## Minimum direct gap of SiGe (R-3m) as a function of thickness of a hydrogen-capped film with (10-10) faces

Which thickness of a hydrogen-capped film with (10-10) faces gives SiGe (R-3m) a minimum direct gap of 2.26 eV, within 0.04 eV? Runs with PBE in GPAW settle it. Calculations can be done at 3.4, 4.6, 5.7 and 6.9 Å and at no other setting.

A run at 5.7 Å yields 1.60 eV. The value is below the target. With one run the direction is unknown, so a second run follows at 3.4 Å. It gives 2.25 eV. That result is close enough to 2.26 eV. The search stops after two runs.